The question was at which biaxial strain in the (11-20) plane the mean nearest-neighbour distance of MgCdHgSe3 (P3m1) comes to 2.643 Å, within 0.002 Å. I answered it by calculations with MACE-MPA-0 in MACE. Please keep in mind that the runs are restricted to -1.6, -0.8, 0, +0.8 and +1.6 %.

The calculation at 0 %, the first of the series, gave 2.654 Å. It is known that stretching a crystal usually moves its atoms apart. As the value was too high, the next run used −1.6 %, and the result was 2.633 Å. A linear estimate based on the last two runs gives about −0.84 %, so I took the nearest available setting, −0.8 %. It gave 2.643 Å. As this is within the tolerance, no further runs were needed. The search took three runs in total.